### Search for a specified elastic constant C11 in crystals that contain molybdenum

The aim is to find, among 10 crystals that contain molybdenum, one whose elastic constant C11 equals 215 GPa within 6 GPa. Candidates are calculated one at a time with PET-MAD-S 1.6, using UPET. Values of formation energy for all candidates, known from earlier calculations, are collected in the table below.

\begin{tabular}{lrr}
\hline
candidate & structure & formation energy (eV/atom) \\
\hline
WMoSiB & P3m1 & -0.14 \\
TaWMoN3 & P3m1 & -0.63 \\
Nb2Mo2CN3 & P3m1 & -0.70 \\
Hf2Mo2CN3 & P-6m2 & -0.88 \\
HfMo2N3 & P-6m2 & -0.81 \\
Mo3Si5C8 & P3m1 & 0.09 \\
TiMo3N4 & P-6m2 & -0.85 \\
InMo3 & Fm-3m & 0.34 \\
W2Mo3N5 & P-6m2 & -0.35 \\
TiAlMo2C2 & P6\_3/mmc & -0.52 \\
\hline
\end{tabular}

Earlier results for crystals that contain molybdenum show that those with a higher formation energy mostly have a lower elastic constant C11. This guides the choice of candidates.

TiAlMo2C2 is calculated first and gives an elastic constant C11 of 309 GPa. This is above the target, so a crystal with a higher formation energy is next: WMoSiB, with -0.14 eV/atom. It gives 358 GPa. The value for WMoSiB lies further from the target than expected from the formation energy. This shows that the formation energy is not all that counts. The search proceeds. To lower the result, we select InMo3, with a higher formation energy of 0.34 eV/atom. Its value is 218 GPa. With a result matching 215 GPa, this crystal is the one sought, identified after three runs.